The search varies the strain along [11-20] under uniaxial stress until the volume per atom of CaMn2BiSb (P3m1) matches 23.513 Å³ within 0.010 Å³, using LDA in VASP 6.6.1. Only the settings -1.6, -0.8, 0, +0.8 and +1.6 % are available for this search.

Starting at 0 %, the calculation gives 23.404 Å³.

So far the result is too low, and stretching a crystal usually gives it more volume. The next run therefore uses +1.6 % and yields 23.517 Å³.

With this result inside the tolerance, the search concludes after two runs.

Exactly 23.513 Å³ would follow at about +1.543 %, by interpolation between the runs.